**Tuning the mean nearest-neighbour distance of TiMo (Cmmm) by strain along [001] under uniaxial stress**

We searched for the strain along [001] under uniaxial stress that brought the mean nearest-neighbour distance of TiMo (Cmmm) to 2.657 Å, to within 0.002 Å, using LDA calculations in VASP. Only a fixed set of settings was available for the simulations: 0, +1, +2 and +3 %.

The search began at 0 %, which gave 2.612 Å. With the current value too low, the search drew on a basic fact: stretching a crystal usually moves its atoms apart. Following it, the next run was made at +2 % and gave 2.642 Å.

Drawing a straight line through the two latest results suggested about +3.0 %. The nearest setting, +3 %, gave 2.657 Å. The value was within the tolerance of the target, which ended the search after three runs.